# Search among crystals that contain indium for a target band gap

Candidates are taken from 13 crystals that contain indium and calculated one by one with FLEUR at the WC level, until one has a band gap within 0.1 eV of 1.1 eV. Input structures: relaxed with r2SCAN.

Known values of mean atomic mass for all candidates:

| candidate | mean atomic mass (u) |
|---|---|
| In3Fe (P4_2/mnm) | 100 |
| GaInP2 (P-4m2) | 62 |
| InCu2 (P6_3/mmc) | 81 |
| Sc2AlInN4 (P2/m) | 36 |
| InAg6Sn (Fm-3m) | 110 |
| AlInFe4B4 (Cmmm) | 41 |
| AlGaIn2O6 (P-6m2) | 42 |
| Sc2AlInO6 (R3) | 33 |
| GaInS2 (P4/mmm) | 62 |
| YSc4AlIn2N8 (C2/m) | 40 |
| ScInN2 (C2/m) | 47 |
| YSc2InN4 (Cmmm) | 44 |
| YInN2 (P4/mmm) | 58 |

Earlier results for crystals that contain indium show that those with a higher mean atomic mass mostly have a smaller band gap. This guides the choice of candidates.

The search starts with YInN2, which gives 0.0 eV.

The result falls short of the target. The next choice, Sc2AlInO6, has a lower mean atomic mass of 33 u and gives 3.9 eV.

A straight line through the last two results puts the target at a mean atomic mass of about 51 u. Of the candidates left, ScInN2 comes nearest, at 47 u, and it gives 1.2 eV.

This crystal is the one that was looked for.